# A prescribed minimum direct gap for SrTe (rock salt) and the biaxial strain in the (001) plane required to reach it

The following question is considered: at which biaxial strain in the (001) plane is a minimum direct gap of 3.55 eV obtained for SrTe (rock salt), within 0.01 eV? It is answered by calculations with G0W0@PBE in ABINIT. The geometries had been obtained in advance by relaxation with PBEsol. The settings open to calculation are restricted to -1.5, 0, +1.5 and +3 %.

At +1.5 %, the first run yields 3.70 eV.

This value is too high. Since a single run does not show in which direction to proceed, a second run is made at 0 %. It gives 3.66 eV.

The target has been approached but not reached, and the next run is accordingly made further on, at -1.5 %. The result is 3.55 eV.

The tolerance is thereby met, and no further runs are needed.